**Tuning the volume per atom of SiGeO4 (P2_1) by biaxial strain in the (100) plane**

This study addressed the biaxial strain in the (100) plane required for a volume per atom of 15.191 Å³ in SiGeO4 (P2_1), within 0.070 Å³. The volume per atom was calculated with PBE using GPAW. Only the settings -3.6, -2.4, -1.2 and 0 % were available for the calculations.

The starting point was 0 %, with a result of 15.356 Å³. The result was too high, so the next setting was taken on the side indicated by the relation that stretching a crystal usually gives it more volume. -2.4 % was then calculated, giving 14.686 Å³. The results at -2.4 % and 0 % bracketed the target. A run at -1.2 %, within this interval, gave 15.015 Å³. No setting satisfied the tolerance. The target of 15.191 Å³ fell between the results for -1.2 % and 0 %, which are neighbours among the available settings. 0 % gave the nearest value, 15.356 Å³. A straight-line interpolation between the two results reached the target at about -0.6 %.